## Young's modulus of crystals of 5 elements and selection of a candidate

For 13 crystals of 5 elements, the task is to find one whose Young's modulus equals 190.6 GPa within 7.0 GPa, by calculating the Young's modulus of single candidates in MACE with MACE-MPA-0. For each candidate, the volume per atom has been obtained in earlier calculations. These values are listed here.

```
candidate       structure  volume per atom (Å³)
Y2Ti4AgAuO12           Pm                12.201
Co2PdPtSi3Ge           Pm                13.697
MnCo2Ni2Pt2Ru      P4/mmm                13.066
Ni2PdPtSi2Ge2          Pm                14.350
PdPt2RuSi2Ge2          Pm                15.524
Ga5In3SbAsP6           Cm                24.398
CdCu2SiTe3Se           Cm                27.539
AlGaIn3As3N2           Cm                20.613
ZrHfCo4SiGe3         Amm2                14.337
ScAlGa6In4N12          Cm                13.184
Fe2Co6Ni6PdPt        I4mm                11.762
Gd2Bi4IClO8        I4/mmm                18.470
Mg2Zn2Ge3SnO12         R3                10.608
```

Among crystals of 5 elements, a larger volume per atom has mostly been found together with a lower Young's modulus in earlier results, and the search is guided accordingly.

Starting with MnCo2Ni2Pt2Ru, a value of 261.7 GPa was obtained. Since the value was above the target, AlGaIn3As3N2 was tried next, with a larger volume per atom of 20.613 Å³. The result was 72.5 GPa. A straight line through the last two results put the target at a volume per atom of about 15.902 Å³. Of the remaining candidates, PdPt2RuSi2Ge2 came nearest (15.524 Å³) and gave 169.4 GPa. Joining the last two results by a straight line, the target corresponds to a volume per atom of approximately 14.411 Å³. The calculation for Ni2PdPtSi2Ge2, the nearest remaining candidate at 14.350 Å³, gave 151.0 GPa. Against the expected trend, Ni2PdPtSi2Ge2 moved the value further from the target. Factors other than the volume per atom therefore play a part, and the search goes on. As the last result is too low, Co2PdPtSi3Ge, with a smaller volume per atom (13.697 Å³), was calculated next and gave 190.1 GPa. The target of 190.6 GPa is thereby met within the tolerance, and this crystal is identified as the one sought.